Task: find, among 13 crystals that contain palladium, a crystal whose volume per atom is 14.5 Å³ (tolerance 0.4 Å³). Method: rVV10, program: unnamed code, one candidate per run. The candidates, with their known mean atomic mass:

\begin{tabular}{lr}
\hline
candidate & mean atomic mass (u) \\
\hline
PdSe2 (P6\_3/mmc) & 88 \\
PdSe2O5 (C2/c) & 43 \\
HfVPd3Se10 (Cm) & 89 \\
CoPd5I2 (I4/mmm) & 106 \\
HfPdPbO4 (I4mm) & 79 \\
PdN2O6 (P2\_1/c) & 26 \\
Pd2SiGeS6 (Cm) & 51 \\
ZnFe2Pd (P4/mmm) & 71 \\
HfPdSe4 (P2/m) & 100 \\
PdSeS (Pca2\_1) & 72 \\
PdSe2 (Pbca) & 88 \\
HfVPd3Te10 (Cm) & 122 \\
TaNbPdSe6 (Cm) & 95 \\
\hline
\end{tabular}

Earlier results for crystals that contain palladium show that those with a higher mean atomic mass mostly have a larger volume per atom. This guides the choice of the next candidate.

1. We start with HfVPd3Te10. The result is 27.3 Å³.
2. The value is above the target. The next candidate, Pd2SiGeS6, has a lower mean atomic mass of 51 u and yields 21.6 Å³.
3. Too high, so a lower mean atomic mass is chosen: PdN2O6, at 26 u. Result: 12.3 Å³.
4. A line through the last two points meets the target at a mean atomic mass of about 32 u. PdSe2O5, with 43 u, lies closest and yields 14.8 Å³.

This is the crystal that was looked for. The search took four runs.